This section traces a search for the share of Si replaced by As at which the lattice parameter a of NiPt3Si4 (Pm) equals 5.62 Å, within 0.01 Å, based on r2SCAN calculations performed in VASP 6.6.1. Calculations are available only at the following settings: 0, 6.25, 12.5 and 25 %.

The search opens with a run at 12.5 %, which gives 5.52 Å. The value lies below the target. Since one run alone cannot show the direction, we try 25 % next and obtain 5.62 Å. With the result now inside the tolerance, the search ends. It required two runs in all.